Runs with PBEsol in VASP are used to find the pressure that brings the lattice parameter a of Cu3SeO2 (P-6m2) to 3.4037 Å, within 0.0040 Å. Calculations are available only at 0, 2.5, 5 and 7.5 GPa.

Starting at 0 GPa, the value is 3.4661 Å. 5 GPa comes next and gives 3.4129 Å. It was chosen because the value so far is too high and pressure usually shortens the lattice parameters. The target is still further on, so 7.5 GPa comes next. It gives 3.3904 Å. The target of 3.4037 Å falls between the results for the adjacent settings 5 GPa and 7.5 GPa, and neither is within the tolerance. Interpolation gives about 6.0 GPa. Of the settings available, 5 GPa is closest, with 3.4129 Å.